Choosing the biaxial strain in the (001) plane at which AlGaAsP (Pmm2) attains a required maximum zone-centre phonon frequency without LO shift

For AlGaAsP (Pmm2), which biaxial strain in the (001) plane gives a maximum zone-centre phonon frequency without LO shift of 434.7 cm⁻¹, within 0.6 cm⁻¹? We answer this with calculations in VASP, using PBEsol. A run may be requested at -3, -2, -1 and 0 %, but not at any other setting.

Starting at 0 %, we obtain 422.2 cm⁻¹. With the first run already at an end of the range and its value too low, there was just one direction left to go. Moving that way to -2 % gave 430.5 cm⁻¹. A straight line through the last two runs reaches the target at about -3.0 %. The nearest available setting is -3 %, which gives 434.3 cm⁻¹. With 434.3 cm⁻¹ at -3 %, the result is close enough to 434.7 cm⁻¹, and the search ends after three runs.